**The strain along [001] under uniaxial stress at which WMo7 (Im-3m) reaches a given density**

Search for the strain along [001] under uniaxial stress that brings the density of WMo7 (Im-3m) to 11.406 g/cm³, within 0.007 g/cm³. The values are calculated with MACE-MPA-0 in MACE. The calculations can be done at -3, -2, -1 and 0 % and at no other setting.

The first run is at 0 %. It gives 11.305 g/cm³. Because stretching a crystal usually lowers its density and the current value is too low, the next setting to try is −2 %. This yields 11.401 g/cm³. This lies within the tolerance. The search ends.